The aim is to find the pressure at which LiInO2 (I4_1/amd) has a static permittivity of 14.35 to within 0.50. Each run is a PBEsol calculation in Quantum ESPRESSO. No settings other than 0, 5, 10 and 20 GPa can be run.

We start at 0 GPa and obtain 23.72. Since the first run, at the extreme setting, came out too high, the search can only move in one direction. 5 GPa comes next and gives 19.38. The last two runs, joined by a straight line, point to about 10.8 GPa. At 10 GPa, the nearest setting available, the result is 16.90. The direction is right, so the search continues further, to 20 GPa, and obtains 14.69. The tolerance is met, and the search concludes.